# Screening crystals of space group Pmmn for a chosen mean nearest-neighbour distance

Target: a mean nearest-neighbour distance of 2.1615 Å (tolerance 0.0200 Å) among 13 crystals of space group Pmmn. I run PET-MAD-S 1.6 in UPET on one candidate after another.

I already have the mean atomic mass for each of them:

| candidate | mean atomic mass (u) |
|---|---|
| ZrTi | 70 |
| Mg2SeS | 40 |
| ZrTiGe2 | 71 |
| Hf2SiC | 99 |
| ZrHfN2 | 74 |
| VPdPt | 117 |
| CdCo2O4 | 42 |
| Sc4AlInN6 | 34 |
| Zr2SiC | 56 |
| NiCu2Sn | 76 |
| Cu2AgSn | 88 |
| Ti2SiC | 34 |
| YScN2 | 40 |

For crystals of space group Pmmn, earlier results suggest that the mean nearest-neighbour distance is mostly larger where the mean atomic mass is higher. I pick candidates on that basis.

First candidate: Cu2AgSn. Its mean nearest-neighbour distance comes out as 2.6990 Å. Since the value is too high, I pick Mg2SeS, whose mean atomic mass is lower at 40 u. Result: 2.6280 Å. That is above the target. I move to a lower mean atomic mass and take Sc4AlInN6 (34 u), which gives 2.1548 Å. This crystal meets the target of 2.1615 Å, and the search is over.